Biaxial strain in the (001) plane required for a target in-plane stress in ZrHf3TiN5 (Imm2)

For ZrHf3TiN5 (Imm2), the biaxial strain in the (001) plane is varied until the in-plane stress is within 0.7 GPa of 6.4 GPa. The runs use SevenNet-l3i5 in SevenNet 0.13.0. Only the following settings can be computed: -1.5, -0.75, +0.75 and +1.5 %.

The first run, at +0.75 %, gives 3.4 GPa. The last result is too low. Given that more stretching needs more tensile stress, the search moves to +1.5 %. This setting yields 6.7 GPa. This meets the target within the tolerance. The search ends after two runs. The exact target of 6.4 GPa lies at about +1.432 % when interpolated between the runs.